Goal: find which of 13 crystals of 5 elements has a Debye temperature of 356 K, within 10 K. We calculate the Debye temperature one candidate at a time with MACE-MPA-0 in MACE 0.3.16. For a start, here is the mean nearest-neighbour distance of each candidate from earlier calculations.

```
candidate       structure  mean nearest-neighbour distance (Å)
TaNbWAsP2              Cm                                2.498
Al2GaIn3Sb3As3       Pmm2                                2.610
CdCu2SiTe3Se           Cm                                2.514
ZrSi3GeSnN8            Pm                                1.822
Ba2SrZr2SnO9         Cmmm                                2.260
CaHfTiPbO6             Pm                                2.034
Mg2Zn3CdTe2Se4         Cm                                2.576
ZnAg2SiSe2S2           C2                                2.330
Al2GaBP3N            Amm2                                1.987
ZrTiV2Co4Si4           Pm                                2.374
Ga2In2SbAsP2         Pmm2                                2.515
LaY3Si6N8O6            Cm                                1.810
Ba2LaCu2BiO7         Pmm2                                2.241
```

Among crystals of 5 elements, a larger mean nearest-neighbour distance mostly goes with a lower Debye temperature in earlier results. We use that to guide the choice.

Run 1 is Al2GaBP3N, and the Debye temperature comes out as 476 K. Since the value exceeds the target, the next candidate is Ba2LaCu2BiO7, whose mean nearest-neighbour distance is larger at 2.241 Å. Its result is 340 K. That falls short. Trying a smaller mean nearest-neighbour distance with CaHfTiPbO6 (2.034 Å) gives 362 K. That matches 356 K within the tolerance, so this is our crystal.